We search 12 crystals that contain bismuth for one with a minimum direct gap of 1.5 eV to within 0.1 eV, running PBE calculations in Quantum ESPRESSO 7.5 one candidate at a time. Here is the volume per atom of each candidate, as found in earlier calculations.

| candidate | volume per atom (Å³) |
|---|---|
| CaBi2O4 (Cmcm) | 15.9 |
| Li2Pd4BiAsO8 (P4mm) | 13.2 |
| CuBiS2 (Pnma) | 22.4 |
| SrCuBiS3 (Cmcm) | 23.0 |
| NaTi2BiO6 (P4mm) | 13.3 |
| BiVO4 (I4_1/a) | 13.1 |
| LaGa2BiO6 (I-42m) | 12.0 |
| GaBiO3 (cubic perovskite) | 11.9 |
| TaSi2BiO8 (I-4m2) | 11.8 |
| GaInBi2O6 (P-6m2) | 14.9 |
| NaBiO2 (C2/c) | 16.1 |
| TaPb2BiS6 (C2/m) | 25.5 |

In earlier results for crystals that contain bismuth, volume per atom and minimum direct gap mostly move in opposite directions: a larger volume per atom tends to mean a smaller minimum direct gap.

For TaPb2BiS6, the first candidate, we obtain 0.7 eV.

We need to go up, so we try a smaller volume per atom: CuBiS2 at 22.4 Å³, which gives 0.6 eV.

Against expectation, CuBiS2 ends up further from the target. The volume per atom is only part of the picture, and the search continues. We need to go up, so we try a smaller volume per atom: CaBi2O4 at 15.9 Å³, which gives 1.4 eV.

This is close enough, so the search ends with this crystal after three runs.